Which thickness of a film with (11-20) faces gives TaNbN2 (P-6m2) a density of states near the Fermi level of 0.63 states/eV per atom, within 0.02 states/eV per atom? Runs with PBEsol in VASP 6.6.1 settle it. You can run the calculation at 4.4, 5.9, 7.4 and 8.9 Å, but at no other setting.

We start at 8.9 Å and obtain 0.37 states/eV per atom. Since the first run, at an extreme setting, came out too low, the search can only move in one direction. 7.4 Å is next and yields 0.48 states/eV per atom. Right direction, too small a step. The next run is further on, at 4.4 Å, and gives 0.73 states/eV per atom. Since the runs at 4.4 Å and 7.4 Å bracket the target, we try 5.9 Å in between and get 0.63 states/eV per atom. The result is close enough to 0.63 states/eV per atom, and the search ends here.